Target: a density of 5.221 g/cm³ for CaAl2SnO6 (R32), within 0.020 g/cm³, to be reached by adjusting the pressure. Runs use CHGNet 0.3.0+D3(BJ) in the chgnet package. Possible settings: 0, 5, 10 and 15 GPa only.

At 0 GPa the result is 5.068 g/cm³. Pressure raises the density. With the current value too low, that points to 10 GPa, which gives 5.340 g/cm³. A linear estimate from the last two runs points to about 5.6 GPa. The closest available setting, 5 GPa, gives 5.207 g/cm³. Target reached within the tolerance after three runs, so no further runs are needed.